We want to find, among 12 crystals that contain indium, one with a volume per atom of 12.176 Å³ give or take 0.600 Å³. Each candidate is calculated in turn using VASP with MS2. Each candidate's mean atomic mass is available from the outset and is listed below.

```
candidate,structure,mean atomic mass (u)
LaInPd2,P6_3/mmc,117
GaIn7As8,Pmm2,92
InBN2,P-4m2,38
Y3InO,Pm-3m,80
In2SbAs,Cm,107
InAg6Sn,Fm-3m,110
YIn3N4,Pm-3m,61
AlInP2,P-4m2,51
YSc8InN10,P-1,35
ScInN2,P4/mmm,47
GaInSbN,Pmm2,80
LiIn2Pt,Heusler,108
```

The search draws on a trend seen in earlier results for crystals that contain indium: a higher mean atomic mass mostly comes with a larger volume per atom.

1. First up is InBN2. The calculation gives a volume per atom of 9.918 Å³.
2. The result is below the target. Next is ScInN2, whose mean atomic mass is higher at 47 u, and it comes out at 12.080 Å³.

The result lies within the tolerance, which makes this crystal the answer.